# Searching crystals that contain palladium for a target Fermi velocity

Which of 12 crystals that contain palladium has a Fermi velocity of 2.740 ×10⁵ m/s, within 0.200 ×10⁵ m/s? Each candidate is calculated in turn. The calculations use PBE in Quantum ESPRESSO. The table below shows the volume per atom for each candidate. These values come from earlier calculations.

| candidate | structure | volume per atom (Å³) |
|---|---|---|
| Li2AlPd | F-43m | 14.21 |
| NiPdBi2 | P-3m1 | 21.53 |
| HgPd2Pt | C2/m | 16.67 |
| MnNiPdPt | Pmmm | 13.89 |
| PdGe | zinc blende | 22.42 |
| MnFePd2 | I-4m2 | 14.34 |
| Zn2NiPd | P4/mmm | 13.23 |
| Ni2PdPt | R-3m | 13.46 |
| CoPd | P-3m1 | 13.34 |
| CoPdSO | R3m | 13.20 |
| Li2Pd | R3m | 15.76 |
| HgPd | P4/mmm | 18.05 |

Earlier results cover crystals that contain palladium. In them, a higher Fermi velocity usually accompanies a larger volume per atom. That trend guides which candidate comes next. The first candidate is Li2Pd. Its Fermi velocity comes out at 7.779 ×10⁵ m/s. The result is too high. Next comes CoPdSO, with a smaller volume per atom of 13.20 Å³. Its value is 2.884 ×10⁵ m/s. This crystal is the one sought. The search ends.